## Looking for the right band gap among crystals that contain cadmium

We are looking for a crystal with a band gap of 1.273 eV, within 0.090 eV, among 14 crystals that contain cadmium. The band gap of each candidate is calculated with r2SCAN+D3(BJ) in GPAW 26.7.0, one by one. The crystal structures were relaxed beforehand with r2SCAN, a different method from the one used for these values.

What we already know is the mean atomic mass of each crystal:

```
candidate                 mean atomic mass (u)
HgCdTe2 (P4/mmm)                         142.1
CsCdHCO3 (P-6m2)                          43.8
CdAgHCO3 (P-6m2)                          40.2
ZnCdHgSe3 (P3m1)                         102.5
ZnCd4HgTe6 (Pm)                          123.4
CdCu2SnTe4 (I-42m)                       108.6
Ga3InCd2S8 (C2)                           57.5
In2CdSnAs4 (I-42m)                        95.1
CdO (CsCl type)                           64.2
In2CdSnAsP3 (Cm)                          78.6
RbCdHCO3 (P-6m2)                          37.0
KCdI3 (cubic perovskite)                 106.4
MgCdCu4 (I-4m2)                           65.1
CsCdAs3O6 (R3)                            51.5
```

Previous results give us a rule of thumb for crystals that contain cadmium. When their mean atomic mass is higher, their band gap is mostly smaller, and this guides the choice.

Our first calculation, for CdO, gives 0.000 eV.

Since the value falls short, we look for a lower mean atomic mass and choose RbCdHCO3, with 37.0 u. Its result is 1.600 eV.

On a straight line through the last two results, the target falls at a mean atomic mass of about 42.6 u. So we try CsCdHCO3, the closest one left at 43.8 u, and get 1.210 eV.

With this result, the search is over: this is the crystal we wanted, found after three runs.